Using PBE in Quantum ESPRESSO 7.5, the density of states near the Fermi level was calculated for one candidate at a time, to find which of 10 crystals of space group C2/m that contain ruthenium reaches 1.089 states/eV per atom, within 0.040 states/eV per atom. Below are the candidates with their mean atomic mass, a property known in advance.

```
candidate	mean atomic mass (u)
La2AlRuO6	50
Rh4Ru3	102
HfRuPb2O6	79
HfRuSn2O6	61
Co4CuRu	67
Al5Co2Ru3	56
Sr2ZrRuO6	46
Sr2HfRuO6	55
LuAg2RuO4	69
CoIr2Ru	136
```

Earlier data on crystals of space group C2/m that contain ruthenium point the way here. Those with a higher mean atomic mass mostly show a higher density of states near the Fermi level.

1. The search begins with HfRuPb2O6, which gives 0.308 states/eV per atom.
2. Since the value is too low, the next candidate should have a higher mean atomic mass. That is CoIr2Ru, at 136 u, and it yields 1.158 states/eV per atom.
3. Since the value is too high, the next candidate should have a lower mean atomic mass. That is Rh4Ru3, at 102 u, and it yields 1.107 states/eV per atom.

This crystal meets the target of 1.089 states/eV per atom and is the one we wanted. The search took three runs.